Among 10 crystals that contain gallium, we look for one whose formation energy is -0.17 eV/atom, give or take 0.02 eV/atom, using LDA in GPAW to calculate one candidate after another.

We already have the mean atomic mass of each crystal, as listed here.

<table>
<tr><th>candidate</th><th>structure</th><th>mean atomic mass (u)</th></tr>
<tr><td>GaAlSb2</td><td>F-43m</td><td>85</td></tr>
<tr><td>LiGaSeS</td><td>I2_12_12_1</td><td>47</td></tr>
<tr><td>GaInAg2Te4</td><td>Ama2</td><td>114</td></tr>
<tr><td>GaGeSbS4</td><td>I-4m2</td><td>56</td></tr>
<tr><td>GaBi</td><td>CsCl type</td><td>139</td></tr>
<tr><td>GaN</td><td>wurtzite</td><td>42</td></tr>
<tr><td>GaIn2Sb3</td><td>Imm2</td><td>111</td></tr>
<tr><td>CaGaGeH</td><td>P3m1</td><td>46</td></tr>
<tr><td>Sc3Ga3In2</td><td>P-6m2</td><td>72</td></tr>
<tr><td>GaS</td><td>zinc blende</td><td>51</td></tr>
</table>

Among crystals that contain gallium, a higher mean atomic mass has mostly gone with a higher formation energy in earlier results, and the search uses this to pick candidates.

Calculated first, LiGaSeS yields a formation energy of -1.00 eV/atom. That is too low, so the next candidate should have a higher mean atomic mass: GaBi, at 139 u. It gives 0.11 eV/atom. A linear estimate from the last two results points to a mean atomic mass near 116 u. The closest remaining candidate is GaInAg2Te4, with 114 u, and its result is -0.17 eV/atom. This time the value, -0.17 eV/atom for GaInAg2Te4, lies within tolerance, so the search stops after three runs.